This search looks for the pressure at which MoSnO5 (Amm2) has a lattice parameter c of 13.0237 Å, within 0.0200 Å. Each run uses r2SCAN+D3(BJ) in the unnamed code. Runs are available only at 0, 5, 10 and 15 GPa.

The first setting is 0 GPa. It gives 13.4850 Å. So far the result is too high. Because pressure usually shortens the lattice parameters, the search moved to 5 GPa. That run gave 13.2886 Å. From a straight line through the last two runs, the target lies at about 11.7 GPa. At 10 GPa, the nearest setting, the result is 13.1394 Å. A straight line through the last two results meets the target near 13.9 GPa. The run at 15 GPa gives 13.0176 Å. This value lies close enough to the target of 13.0237 Å. The search is complete.